Lattice parameter c of MgS (wurtzite) as a function of share of S replaced by As: locating a target value

For MgS (wurtzite), the share of S replaced by As is sought at which the lattice parameter c equals 6.377 Å within 0.002 Å. The search uses PBEsol as implemented in VASP. It should be borne in mind that the workflow permits runs at 0, 2.78, 4.17 and 6.25 % alone.

A first calculation at 6.25 % returns 6.369 Å. Next is 2.78 %, which gives 6.389 Å. It was chosen because the first run, at an extreme of the range, gave a value below the target, so only one side of the range was left to search. On a linear estimate from the two most recent runs, the target lies near 4.9 %. A run at 4.17 %, the nearest available setting, gives 6.378 Å. This falls within tolerance, so the search is complete after three runs.